Using ABINIT with PBEsol, the density is calculated for candidates from 10 crystals that contain tin, one at a time, until one reaches 4.51 g/cm³ within 0.30 g/cm³.

Each candidate's mean atomic mass is known beforehand and is given in the table below.

| candidate | structure | mean atomic mass (u) |
|---|---|---|
| Si2GeSnO8 | Cmm2 | 31.29 |
| ZnBeSn2As4 | I-4 | 76.44 |
| Hf2SiSnO8 | I-4m2 | 52.65 |
| Au2SnBi | P-6m2 | 180.41 |
| PtSn | NiAs type | 156.90 |
| SiSn3O8 | P2 | 42.68 |
| ZnSnP2 | I-42d | 61.51 |
| BaGaSnH | P3m1 | 81.69 |
| RbSnF3 | cubic perovskite | 52.23 |
| SnPbSeS | R3m | 109.24 |

Previous results show a tendency, within crystals that contain tin, for a higher mean atomic mass to go with a higher density. This informs the order in which candidates are examined. Starting with BaGaSnH gives a density of 5.82 g/cm³. This is too high, so a crystal with a lower mean atomic mass comes next: ZnSnP2, whose mean atomic mass is 61.51 u. It gives 4.58 g/cm³. That matches the target of 4.51 g/cm³ to within tolerance, so this crystal is the one sought, found after two runs.